We look for the biaxial strain in the (110) plane that brings the volume per atom of InAgPt6 (P4/mmm) to 15.76 Å³, to within 0.03 Å³, with PBEsol calculations run in GPAW. You can run the calculation at -2, -1, 0, +1 and +2 %, but at no other setting.

At 0 %, the first result is 15.62 Å³. So far the result is too low, and stretching a crystal usually gives it more volume. The search therefore moves to +1 % and obtains 15.77 Å³. That meets the target 15.76 Å³ within the tolerance. Search complete after two runs.